Our target is a mean nearest-neighbour distance of 2.652 Å for AlInCdTe4 (I-4), with a tolerance of 0.002 Å. The setting we vary is the pressure, and each run uses PET-OMat-S+D3(BJ) in UPET. Only the settings 0, 1, 2 and 3 GPa can be used for runs.

The search begins with a run at 0 GPa, which gives 2.691 Å. So far the result is too high, and pressure usually brings the atoms closer together. The search therefore moves to 2 GPa, on the side that corrects this, and obtains 2.663 Å. The linear estimate from the last two runs is about 2.8 GPa, so the next run is at 3 GPa, the nearest available setting. It gives 2.652 Å. That is close enough to 2.652 Å to fall within the tolerance, and the search stops after three runs.